Let us ask at what biaxial strain in the (100) plane the band gap of SiGeN2O (Cm) equals 3.486 eV, allowing a tolerance of 0.010 eV. The answer comes from calculations with PBE, made in GPAW 26.7.0. We are restricted to the settings -2.4, -1.6, -0.8 and 0 %, since these are the only ones for which calculations can be run.

The search starts at 0 %, where the calculation gives 3.313 eV. Because the opening run used a setting at the end of the range and fell short, every remaining candidate lies on a single side of it. We take −0.8 % next and obtain 3.410 eV. A straight line through the last two runs reaches the target at about −1.43 %. The nearest setting available is −1.6 %, which gives 3.481 eV. This lies within the tolerance of the target, so the search ends after three runs.